For Al2Cu (CdI2 type), the question is which biaxial strain in the (11-20) plane yields a mean nearest-neighbour distance of 2.543 Å within 0.003 Å. Calculations with PBEsol, carried out in VASP, provide the answer. It should be kept in mind that the calculations were restricted to 0, +1.5, +3 and +4.5 %.

At +4.5 %, the initial run returns 2.597 Å. The current value is too high, and the physics offers a clear guide here: stretching a crystal usually moves its atoms apart. Following this, the search turns to +1.5 %, where the value is 2.564 Å.

Fitting a straight line to the last two results gives an estimate of about -0.4 %. The nearest available choice is 0 %, where the calculation returns 2.545 Å. That result is close enough to the target, so no further runs are needed. In total the search took three runs.